The task is to find, among 13 crystals of space group R-3m, a crystal with a minimum direct gap of 2.19 eV within 0.20 eV. We use vdW-DF-C09 in SIESTA 5.4.2 and treat the candidates one by one. For every candidate the mean atomic mass is already known. The table gives it.

```json
[
  {"candidate": "ZrNCl", "mean atomic mass (u)": 46.9},
  {"candidate": "KScO2", "mean atomic mass (u)": 29.0},
  {"candidate": "HgCl2", "mean atomic mass (u)": 90.5},
  {"candidate": "SnPb4S5", "mean atomic mass (u)": 110.8},
  {"candidate": "MgHgO2", "mean atomic mass (u)": 64.2},
  {"candidate": "GaS", "mean atomic mass (u)": 50.9},
  {"candidate": "BaHgO2", "mean atomic mass (u)": 92.5},
  {"candidate": "CaCl2", "mean atomic mass (u)": 37.0},
  {"candidate": "KYS2", "mean atomic mass (u)": 48.0},
  {"candidate": "HgPbO2", "mean atomic mass (u)": 109.9},
  {"candidate": "SrHgO2", "mean atomic mass (u)": 80.1},
  {"candidate": "Bi2Se3", "mean atomic mass (u)": 131.0},
  {"candidate": "Sc2Se3", "mean atomic mass (u)": 65.4}
]
```

The choice of the next candidate follows a trend seen in earlier results for crystals of space group R-3m: a higher mean atomic mass mostly comes with a smaller minimum direct gap. We take KScO2 first and obtain a minimum direct gap of 4.11 eV. Too high a value calls for a higher mean atomic mass. With 64.2 u, MgHgO2 fits, and its calculation yields 2.19 eV. The result meets the target of 2.19 eV, so this crystal is the one sought.